Which of 15 single layers has an ionisation energy of 6.2 eV, within 0.1 eV? The ionisation energy is calculated with HSE06 in VASP, one candidate at a time. The structures used here are those obtained by relaxation with rev-vdW-DF2.

The table lists the band gap of each candidate, taken from earlier calculations.

```
candidate,band gap (eV)
MnCdCl4,4.6
In2SbCl,1.4
SnSb2Te4,0.8
BAs,1.2
CdPSe3,2.4
BSb,0.6
CdBr2,4.5
BP,1.4
ScHO2,5.3
SnO,3.4
Pb2TeSe,1.3
HfSnS4,1.1
GeS,2.3
VTe2,0.6
BN,5.6
```

Earlier results for single layers show that those with a larger band gap mostly have a higher ionisation energy. This guides the choice.

The search starts with CdBr2, which gives 8.1 eV.

This is too high, so a crystal with a smaller band gap is next: In2SbCl, with 1.4 eV. It gives 5.0 eV.

A straight line through the two most recent points reaches the target at a band gap of roughly 2.6 eV. The nearest candidate left is CdPSe3, at 2.4 eV, and its result is 6.3 eV.

The target was 6.2 eV. This crystal meets it within the tolerance, so the search stops here.